Which of 11 crystals of three elements had a density of 2.485 g/cm³, within 0.200 g/cm³? To find out, we calculated the density of one candidate at a time, using LDA in SIESTA. To guide the search, we used the mean atomic mass, which was already known for all candidates. The table below gives it.

| candidate | mean atomic mass (u) |
|---|---|
| ZrTiN2 (P4/mmm) | 41.8 |
| TaNb5P6 (Amm2) | 69.3 |
| SiGeO4 (P6_3mc) | 27.5 |
| In2Pb2Se5 (P-3m1) | 115.4 |
| PbSb2Te4 (I-4m2) | 137.3 |
| KScO2 (R-3m) | 29.0 |
| Pb6TeSe5 (P-6m2) | 147.1 |
| ReMoS4 (C2/m) | 68.4 |
| In3SbP2 (I-4m2) | 88.0 |
| Al2CoRu (Heusler) | 53.5 |
| AlBN2 (P-6m2) | 16.5 |

Our choice was guided by earlier results for crystals of three elements. In those, a higher mean atomic mass had mostly come with a higher density. The first candidate was In2Pb2Se5, and its density came out as 7.427 g/cm³. The result was above the target. We therefore picked AlBN2, with a lower mean atomic mass of 16.5 u, and got 2.338 g/cm³. This crystal met the target of 2.485 g/cm³ within the tolerance, so we stopped.